Screening films that contain tin by ionisation energy

Among 11 films that contain tin, one with an ionisation energy of 5.083 eV to within 0.100 eV is sought. Each candidate in turn is calculated with HSE06 in VASP. All structures used here had first been relaxed with PBE.

The table below lists the band gap of each candidate, taken from calculations made earlier.

| candidate | crystal structure | film | band gap (eV) |
|---|---|---|---|
| SnS(010) | Pnma | 6.0 Å | 1.3 |
| Sn2SeS(11-20) | R-3m | 4.2 Å | 1.9 |
| SnO2(001) | rutile | 6.5 Å | 2.2 |
| Mg2Sn2As3P(11-20) | – | 9 Å, P at the surface | 1.2 |
| ZnSnSb2(110) | I-42d | 6.8 Å | 0.3 |
| TiSnO4(100) | Cmmm | 10.0 Å | 2.5 |
| SnPbTe2(11-20) | R-3m | 9.2 Å | 1.2 |
| Rb2SnBr6(111) | Fm-3m | 12.7 Å | 2.5 |
| Si3SnC4(11-20) | P3m1 | 8.1 Å | 0.9 |
| GeSnN2(010) | Ima2 | 3.9 Å | 1.8 |
| Si2GeSn(11-20) | P3m1 | 6.2 Å, H-capped | 2.7 |

For films that contain tin, previous results indicate that the ionisation energy is mostly higher where the band gap is larger. The search uses this to select candidates.

For SnO2(001), the first candidate, the calculated ionisation energy is 8.145 eV.

Since the value is too high, ZnSnSb2(110) is chosen next for its smaller band gap of 0.3 eV. It yields 4.912 eV.

Too low a result calls for a larger band gap. The choice falls on Si3SnC4(11-20), whose band gap is 0.9 eV, and it gives 5.404 eV.

Taken together, the results and the rule that guided the search place the wanted crystal at a band gap between 0.3 eV and 0.9 eV. None of the candidates not yet computed falls in this interval, so the search ends without a match. The closest result is that of ZnSnSb2(110), at 4.912 eV.